Which pressure gives ScS (rock salt) a Fermi velocity of 7.443 ×10⁵ m/s within 0.030 ×10⁵ m/s? Runs with PBE in FLEUR answer this. Prior structure relaxation: PBEsol. The available settings are limited to 0, 2.5, 5 and 7.5 GPa.

First run at 5 GPa gives 7.793 ×10⁵ m/s. Too high. One run does not show which way to go, so a second run at 2.5 GPa: 7.627 ×10⁵ m/s. The last two runs, joined by a straight line, put the target near -0.3 GPa. At 0 GPa, the closest setting available: 7.446 ×10⁵ m/s. That matches 7.443 ×10⁵ m/s within tolerance, and the search stops here, after three runs.